# On the pressure required for a given volume per atom of AgAuPdBi (R-3m)

This problem asks for the pressure that brings the volume per atom of AgAuPdBi (R-3m) to 18.5 Å³, within 0.1 Å³. Each run is a PET-MAD-S 1.6 calculation in UPET. Runs are possible at 0, 5, 10 and 20 GPa, and at no intermediate or other setting.

The initial calculation at 0 GPa yields 19.3 Å³. The result so far is too high, and since pressure lowers the volume per atom, the setting 5 GPa is the appropriate next step. It gives 18.5 Å³. This result is acceptable within the tolerance, which ends the search.